Calculations with PET-OMat-S in UPET are performed on one candidate at a time to find which of 11 crystals that contain silver has an elastic constant C33 of 96 GPa, within 6 GPa. The volume per atom of each candidate, known from earlier calculations, is listed in the following table.

```
candidate           volume per atom (Å³)
MgAgSb (P4/nmm)                    22.83
Rb5AgSe3 (P-62m)                   42.65
Li4InAgSi2 (R-3m)                  15.51
ZnAg2SiTe4 (I-4)                   30.72
TiAl5AgMo (P4/mmm)                 15.77
Ni2AgRh (P3m1)                     13.50
Co5NiAg6 (P3m1)                    14.43
TiAlAg (P6_3/mmc)                  16.76
Ca3Ag3As2P (P-6)                   21.31
AlAgTe2 (P-4m2)                    31.47
Cu7Ag2Pd3 (P-4m2)                  13.73
```

For crystals that contain silver, it is known from earlier results that the elastic constant C33 is mostly lower where the volume per atom is larger. This relation served as a guide in the search.

A value of 18 GPa is found for the first candidate, Rb5AgSe3. The result lies below the target. Accordingly, ZnAg2SiTe4, whose volume per atom of 30.72 Å³ is smaller, is calculated next and gives 50 GPa. From a straight line through the last two points, the target is expected near a volume per atom of 13.57 Å³. Among those remaining, Ni2AgRh (13.50 Å³) is nearest, and its calculation gives 267 GPa. The value is too high, and MgAgSb, having a larger volume per atom of 22.83 Å³, is therefore examined. It gives 94 GPa. The target of 96 GPa is reached within the tolerance, and the search was completed after four runs with this crystal.